Among 12 films that contain oxygen, one with a band gap of 6.4 eV within 0.2 eV is sought. The calculations use r2SCAN in VASP, one candidate at a time.

From earlier calculations, mean nearest-neighbour distance is already known for each candidate:

```
candidate,crystal structure,film,mean nearest-neighbour distance (Å)
MgZn2CdO4(010),Amm2,8.0 Å,1.845
Ta2O5(001),C2/c,5.4 Å,1.829
SnO2(100),Pbcn,4.7 Å,1.981
MgGeO2(001),Pnma,5.0 Å,1.877
CaSO4(001),Cmcm,10.5 Å,1.616
KLaNb2O6(100),I-42m,5.6 Å,2.040
BaWO4(001),I4_1/a,6.3 Å,1.944
RbO(010),Immm,11.9 Å,2.142
Hf2N2O(100),C2/m,11.1 Å,2.073
Ca4Bi2O(100),I4/mmm,11.8 Å,2.698
LaNbO4(001),I4_1/a,11.7 Å,1.957
MgZnO2(001),I4_1/amd,6.4 Å,2.098
```

Guiding the choice is a rule from earlier results for films that contain oxygen: as mean nearest-neighbour distance rises, band gap mostly falls. The first candidate is LaNbO4(001), with a band gap of 4.4 eV. Too low. Next is Ta2O5(001), whose mean nearest-neighbour distance of 1.829 Å is smaller, with a result of 3.1 eV. This moved away from the target. Clearly mean nearest-neighbour distance is not the only factor, as Ta2O5(001) shows, and the search continues. Since the result is too low, CaSO4(001) is chosen next for its smaller mean nearest-neighbour distance of 1.616 Å, and it gives 6.3 eV. The target is reached with CaSO4(001), at 6.3 eV. In total, three runs were needed.